Which of 12 crystals of space group P6_3/mmc has a band gap of 0.92 eV, within 0.20 eV? The band gap is calculated for one candidate at a time, with r2SCAN+rVV10 in the unnamed code.

The following table lists the candidates with their mean atomic mass, known beforehand.

<table>
<tr><th>candidate</th><th>mean atomic mass (u)</th></tr>
<tr><td>CaO</td><td>28.04</td></tr>
<tr><td>Hf2S</td><td>129.68</td></tr>
<tr><td>K2CO3</td><td>23.03</td></tr>
<tr><td>LaBr2</td><td>99.57</td></tr>
<tr><td>KF</td><td>29.05</td></tr>
<tr><td>Be3N2</td><td>11.01</td></tr>
<tr><td>LaF3</td><td>48.98</td></tr>
<tr><td>Ge</td><td>72.63</td></tr>
<tr><td>MgO</td><td>20.15</td></tr>
<tr><td>GaSe</td><td>74.35</td></tr>
<tr><td>Ni</td><td>58.69</td></tr>
<tr><td>MoS2</td><td>53.36</td></tr>
</table>

Among crystals of space group P6_3/mmc, a higher mean atomic mass mostly goes with a smaller band gap. This follows from earlier results and guides the search. For MgO, the first candidate, the calculated band gap is 4.05 eV. The result is above the target. The next choice is Ge, with a higher mean atomic mass of 72.63 u. It gives 0.29 eV. By a linear estimate, the target needs a mean atomic mass of about 63.84 u. Among the remaining crystals, Ni is closest at 58.69 u. Its result is 0.00 eV. Ni does not follow the rule of thumb. Its result lies further from the target, which shows that the mean atomic mass is not all that counts. The search continues. Since the value is too low, we move to a lower mean atomic mass. The candidate is LaF3 (48.98 u), which gives 6.84 eV. Joining the last two results by a straight line points to a mean atomic mass near 57.38 u. MoS2 is nearest among those left, with 53.36 u, and gives 1.02 eV. The value fits the target within the tolerance. The search ends after five runs.